The target was an ionisation energy of 4.88 eV, within 0.06 eV, and the candidates were 11 sheets that contain tungsten. I calculated them one at a time with PBEsol in VASP. I started from the mean nearest-neighbour distance values that earlier calculations had produced for the candidates:

| candidate | mean nearest-neighbour distance (Å) |
|---|---|
| WSeS | 2.4434 |
| W2MoO6 | 2.0289 |
| WGeTe3 | 2.5602 |
| WTeS | 2.5137 |
| NbReWS6 | 2.3925 |
| W3MoO8 | 2.0323 |
| WMo2Te6 | 2.7069 |
| WMoTeSe3 | 2.5510 |
| WMo2Se6 | 2.5185 |
| WMo2Se2S4 | 2.4173 |
| WMoTe2Se2 | 2.5823 |

Among sheets that contain tungsten, earlier results showed mean nearest-neighbour distance and ionisation energy mostly moving in opposite directions: a larger mean nearest-neighbour distance usually meant a lower ionisation energy. This guided the choice. I started with W2MoO6, which gave 6.48 eV. That was too high, so I took a crystal with a larger mean nearest-neighbour distance next: WMoTeSe3, with a mean nearest-neighbour distance of 2.5510 Å. It gave 5.08 eV. From a linear estimate based on the last two results, the target corresponded to a mean nearest-neighbour distance of roughly 2.6256 Å. The closest remaining candidate was WMoTe2Se2, at 2.5823 Å, which gave 4.95 eV. The result was above the target, so the next candidate needed a larger mean nearest-neighbour distance. I chose WMo2Te6 (2.7069 Å), which gave 4.87 eV. Since that was close enough to 4.88 eV, this crystal was the one sought.